### Searching crystals that contain indium for a crystal of given band gap

Goal: find, among 17 crystals that contain indium, one with a band gap of 0.89 eV (±0.07 eV). Each candidate is calculated in turn with LDA in CP2K 2026.2. Geometries come from an earlier relaxation with PBEsol. For all candidates the mean atomic mass is known already:

| candidate | mean atomic mass (u) |
|---|---|
| Al4GaInN6 (P3m1) | 31 |
| MnInO3 (P6_3/mmc) | 44 |
| Zn2Al3InO8 (Cm) | 32 |
| Al6GaInN8 (Pm) | 29 |
| ScGa3In2N6 (Cm) | 47 |
| ScIn2B3N6 (P31m) | 33 |
| ScAlIn4As5N (P3m1) | 77 |
| In2Fe2SeC (P4mm) | 72 |
| InBN2 (P-4m2) | 38 |
| GaIn2As3 (I-4m2) | 87 |
| Sc4InN5 (C2/m) | 36 |
| Ga3In2N5 (R3m) | 51 |
| Sc2AlInN4 (Cm) | 36 |
| La2Ga3In9 (Cm) | 109 |
| Sc2InN3 (I4/mmm) | 41 |
| Al2InAsP2 (P3m1) | 51 |
| Sc2AlInSe6 (R3) | 71 |

The choice uses a trend from earlier results for crystals that contain indium: where the mean atomic mass is higher, the band gap is mostly smaller. First up: In2Fe2SeC, giving 0.00 eV. Too low. A lower mean atomic mass should help, so the next candidate is MnInO3, with a mean atomic mass of 44 u. It gives 0.00 eV. As the value fell short of the target, Al6GaInN8, whose mean atomic mass is lower at 29 u, was calculated next and gave 2.57 eV. A straight line through the last two results puts the target at a mean atomic mass of about 39 u. Closest among those left is InBN2 (38 u), which gives 0.89 eV. So this one matches 0.89 eV, and the search ends here.